Calculations with r2SCAN in the unnamed plane-wave code tell us at which pressure the mean nearest-neighbour distance of MoSi2 (I4/mmm) equals 2.5568 Å within 0.0010 Å. The available runs use 0, 3, 6, 9 and 12 GPa, and nothing lies in between.

At 0 GPa, the first calculation yields 2.5848 Å.

At this point the value is too high. The next run uses 3 GPa, because pressure usually brings the atoms closer together, and it gives 2.5771 Å.

Drawing a straight line through the last two results, we expect the target at about 10.9 GPa. The closest setting we can use is 12 GPa, which yields 2.5563 Å.

The result falls within the tolerance, which completes the search.

We now gather the runs described so far into one table, keeping the order in which they are carried out.

| pressure (GPa) | mean nearest-neighbour distance (Å) |
|---|---|
| 0 | 2.5848 |
| 3 | 2.5771 |
| 12 | 2.5563 |